## Tuning the lattice parameter c of CrFe4SiB2 (I4/mcm) by pressure

Target: a lattice parameter c of 10.0281 Å ± 0.0070 Å for CrFe4SiB2 (I4/mcm). Parameter varied: pressure. Method: MACE-MPA-0, MACE 0.3.16. The available settings are limited to 0, 2.5, 5 and 10 GPa, and each run uses one of these.

The first run is made at 0 GPa and gives 10.1034 Å. At this stage the result is too high, and pressure usually shortens the lattice parameters. Setting 5 GPa is therefore run next. It gives 10.0255 Å. The result agrees with the target of 10.0281 Å to within the tolerance, so the search is complete after two runs.